This part looks for a crystal among 10 crystals of space group P2_1/c whose volume per atom is 34.628 Å³, with a tolerance of 0.800 Å³. Candidates are calculated one after the other with r2SCAN+D3(BJ), using VASP. For every candidate, the mean atomic mass is already available, as shown below.

| candidate | mean atomic mass (u) |
|---|---|
| ZnSnN2 | 53.03 |
| TeH3C4 | 22.33 |
| H3C4S | 10.39 |
| H3CBr | 18.99 |
| H3CCl | 10.10 |
| Se | 78.97 |
| AuCl3 | 75.83 |
| H3CF | 6.81 |
| P2Se3 | 59.77 |
| InBr3 | 88.63 |

Previous results for crystals of space group P2_1/c indicate that the volume per atom is mostly larger where the mean atomic mass is higher. This relation guided the search.

For the first candidate, H3CBr, the calculated volume per atom is 13.294 Å³.

The value is too low. The next choice is therefore Se, which has a higher mean atomic mass of 78.97 u, and its result is 30.471 Å³.

The result lies below the target, so InBr3 is tried next, as its mean atomic mass is higher (88.63 u). It gives 34.270 Å³.

This result is close enough to the target of 34.628 Å³, so the search ends with this crystal after three runs.